Task for Si3Ge3N8 (P-6): tune the biaxial strain in the (0001) plane until the minimum direct gap hits 2.7 eV, within 0.1 eV. All runs use PBE in SIESTA 5.4.2. We can run the calculations only at 0, +1.2, +2.4 and +3.6 %.

We start at +3.6 % and get 2.0 eV. The first run sits at an end of the available settings and comes out too low. That leaves settings on one side only. Next is +1.2 %, which gives 2.8 eV. This meets the target of 2.7 eV, so no further runs are needed.